**Finding the thickness of a film with (110) faces that gives GaN (zinc blende) the wanted electron affinity**

The question is simple to state: what thickness of a film with (110) faces gives GaN (zinc blende) an electron affinity of 4.343 eV, to within 0.004 eV? Calculations with PBEsol in VASP 6.6.1 provide the answer. For this question, I am limited to 4.9, 8.1, 11.3 and 14.6 Å.

I begin at 8.1 Å, which gives 4.270 eV. That is too low, and a single run does not tell me which way to go, so I make a second run at 14.6 Å. It gives 4.260 eV. The value moved away from the target. Going the other way, to 4.9 Å, I get 4.341 eV. That is close enough to the target of 4.343 eV, and I stop after three runs.